Which of 16 crystals with the rock-salt structure has a density of 7.8 g/cm³, within 0.2 g/cm³? The candidates were calculated one at a time with WC in Quantum ESPRESSO 7.5 to answer this.

Each candidate's mean atomic mass, available before the search, appears in the table below.

```
candidate	mean atomic mass (u)
YSb	105.3
AlN	20.5
LaS	85.5
PbS	119.6
PbTe	167.4
KBr	59.5
GaSb	95.7
KCl	37.3
CsCl	84.2
RbBr	82.7
LaP	84.9
CaTe	83.8
GaP	50.3
GeSe	75.8
GaN	41.9
SrSe	83.3
```

Among crystals with the rock-salt structure, a higher mean atomic mass has mostly gone along with a higher density in earlier results, which served as a guide in this search.

1. For GaSb, the first candidate, the calculated density is 6.9 g/cm³.
2. Being too low, the result leads to PbS, a candidate with a higher mean atomic mass of 119.6 u. Its calculation gives 7.7 g/cm³.

This is the crystal the search was looking for, so no further candidates were examined.